We want to find the pressure at which SrBi2O6 (P-31m) has a density of 7.144 g/cm³, give or take 0.040 g/cm³. To find it, we run PBEsol calculations in SIESTA 5.4.2. The available settings are limited to 0, 2.5, 5 and 7.5 GPa.

Starting at 0 GPa, the result is 6.835 g/cm³. Our current value is too low, and pressure raises the density. The search therefore moves to 2.5 GPa, which gives 7.056 g/cm³. The step was in the right direction, so we keep going and run at 7.5 GPa. The result is 7.453 g/cm³. At 2.5 GPa we are on one side of the target and at 7.5 GPa on the other. A run at 5 GPa, between the two, gives 7.258 g/cm³. Here the search finds no suitable setting. Neighbours 2.5 GPa and 5 GPa give results on either side of 7.144 g/cm³, and both are outside the tolerance. The best we can do is 2.5 GPa, at 7.056 g/cm³. Interpolating in a straight line between the two results, the target would be reached at about 3.6 GPa.